The question here is which of 10 crystals of space group Cm has a band gap of 2.429 eV to within 0.100 eV. We calculate the band gap candidate by candidate with HSE06, using the unnamed code. Before the calculations reported here, each structure was relaxed with PBE.

The mean atomic mass of each candidate is already available, as the following table shows.

| candidate | mean atomic mass (u) |
|---|---|
| Mn2PF | 40 |
| SiGeSnN4 | 39 |
| CrW2N3 | 77 |
| Tl3AsSe2S | 125 |
| SiC11 | 13 |
| Tl3AsSeS2 | 119 |
| TaNb3Bi2As2 | 128 |
| Mg7HgSe2S6 | 45 |
| MgZn3O4 | 36 |
| Si3Ge2SnN8 | 33 |

Earlier work on crystals of space group Cm shows that their mean atomic mass and band gap mostly move in opposite directions: a higher mean atomic mass tends to mean a smaller band gap. This informs our choice.

The search starts with Mn2PF, which gives 0.000 eV.

Since the value is too low, the next candidate should have a lower mean atomic mass. We chose SiC11, with 13 u, and found 3.136 eV.

To bring the result down, we pick a crystal with a higher mean atomic mass, namely MgZn3O4 (36 u), and obtain 2.963 eV.

The value lies above the target, so we move to SiGeSnN4, whose higher mean atomic mass of 39 u should help. It gives 2.374 eV.

SiGeSnN4 gives 2.374 eV, close enough to 2.429 eV, and is the answer after four runs.